**Finding the pressure that gives Nb (bcc) a target Fermi velocity**

The task is to find the pressure at which Nb (bcc) has a Fermi velocity of 5.706 ×10⁵ m/s, to within 0.020 ×10⁵ m/s. The Fermi velocity is calculated with PW91 in Elk. The structures used here come from an earlier relaxation with PBE. Runs are possible at 0, 4, 8 and 16 GPa and at no other setting.

A first run is made at 0 GPa, and it gives 5.498 ×10⁵ m/s.

Next comes 8 GPa, which gives 5.719 ×10⁵ m/s. It is chosen because the first run, made at the extreme setting, gave a value that was too low, so only settings on the opposite side are left to try.

No more runs are needed, since this result is within the tolerance of the target.